## A search over crystals that contain aluminium for a given band gap

Among 9 crystals that contain aluminium, I looked for one with a band gap of 4.975 eV to within 0.200 eV. The calculations were done with r2SCAN+rVV10 in VASP 6.6.1, one candidate at a time. The crystal structures were relaxed beforehand with a different method, LDA.

Here are the candidates with their mean atomic masses, which are known in advance:

| candidate | structure | mean atomic mass (u) |
|---|---|---|
| AlIn6Sb3As4 | Imm2 | 98.6 |
| AlN | wurtzite | 20.5 |
| Ti4TaNb2Al9 | Pmmm | 50.1 |
| AlGa4As3P2 | R3m | 59.3 |
| NbAlO4 | P-4m2 | 30.6 |
| AlN | Pa-3 | 20.5 |
| LuScAl2O6 | I-42m | 37.0 |
| Sc2AlGaO6 | R3 | 28.3 |
| ScAlMgO4 | R3m | 22.9 |

For crystals that contain aluminium, earlier results suggest that the mean atomic mass and the band gap mostly move in opposite directions: a higher mean atomic mass tends to mean a smaller band gap. I chose the candidates with this in mind.

The first calculation, for Ti4TaNb2Al9, gave 0.000 eV.

Since the result is below the target, I moved to a lower mean atomic mass and took AlN (wurtzite) (20.5 u), which gave 4.990 eV.

That matches the target of 4.975 eV within the tolerance, so this is the crystal I was looking for. It took two runs to find it.